**Reaching a chosen strain normal to the plane in GaAlN2 (P-4m2) by adjusting the biaxial strain in the (001) plane**

The target is a strain normal to the plane of 2.16 % (within 0.20 %) for GaAlN2 (P-4m2). Calculations with r2SCAN+D3(BJ) in the unnamed plane-wave code locate the required biaxial strain in the (001) plane. The accessible settings are limited to -2, -1, +1 and +2 %.

The first run, at −1 %, gives 1.07 %. At this stage the result is too low. It is known that a crystal that is stretched in a plane usually gets thinner across it. The search therefore moves to −2 %, which yields 2.11 %. Agreement with the target of 2.16 % is within the tolerance, which concludes the search after two runs.